At which strain along [100] under uniaxial stress does the density of Si2GeSnO8 (Cmm2) reach 5.466 g/cm³, within 0.008 g/cm³? I answer this with PBEsol calculations in ABINIT. Available settings: 0, +1.2, +2.4 and +3.6 %. Calculations at other settings are not possible.

At 0 %, the result is 5.620 g/cm³.
So far the result is too high. Because stretching a crystal usually lowers its density, the next run used +1.2 %. It gives 5.573 g/cm³.
A linear estimate from the two latest runs gives about +3.9 %. The closest setting I can use is +3.6 %. It gives 5.470 g/cm³.
It matches the target of 5.466 g/cm³ within the tolerance. Search complete.